Among 11 crystals of space group R3m, we seek one whose density of states near the Fermi level is 0.923 states/eV per atom within 0.020 states/eV per atom, calculating candidates one by one with AM05 in VASP 6.6.1. Structural relaxation preceded these calculations and used r2SCAN. Each candidate comes with a known mean atomic mass, listed here.

| candidate | mean atomic mass (u) |
|---|---|
| In2CuAu2Sb | 134.81 |
| TiTaSiC | 67.23 |
| LaLuBiAs | 149.45 |
| TiMoSiC | 45.98 |
| TiCrSiC | 34.99 |
| HfTiCN | 63.09 |
| HfNbC | 94.47 |
| TiWSiC | 67.95 |
| HfVSiC | 67.38 |
| CuSbSe2 | 85.81 |
| Hf2CO | 96.25 |

Earlier results for crystals of space group R3m show that those with a higher mean atomic mass mostly have a lower density of states near the Fermi level, and this guides the choice of candidates.

First, CuSbSe2 is calculated, giving a density of states near the Fermi level of 0.482 states/eV per atom. A value that is too low calls for a lower mean atomic mass, so TiCrSiC, whose mean atomic mass is 34.99 u, is calculated next, giving 0.964 states/eV per atom. From a linear estimate, the target should correspond to a mean atomic mass of about 39.31 u. Next is TiMoSiC, whose mean atomic mass of 45.98 u is nearest to that, giving 0.776 states/eV per atom. The results so far, read with the rule that directed the search, narrow the mean atomic mass of the wanted crystal to the range from 34.99 u to 45.98 u. No candidate not yet computed falls within it, so the search ends here after three runs. The best approach to the target of 0.923 states/eV per atom was 0.964 states/eV per atom, obtained for TiCrSiC.